The task is to determine the strain along [0001] under uniaxial stress that brings the band gap of AlGaSbAs (R3m) to 0.371 eV, allowing a deviation of 0.005 eV. Each run is a PBEsol calculation in VASP. Consider only 0, +0.5, +1 and +1.5 %, since runs at any other setting are not possible here.

The first run, at 0 %, gives 0.383 eV.

At the outermost setting the value is too high. The remaining candidates all lie on one side, and the next is +0.5 %. This run gives 0.360 eV.

No available setting meets the tolerance. The target 0.371 eV falls between the results for 0 % and +0.5 %, which are adjacent settings. The closest result is 0.360 eV, at +0.5 %. A straight line between the two results gives about +0.26 % for the target.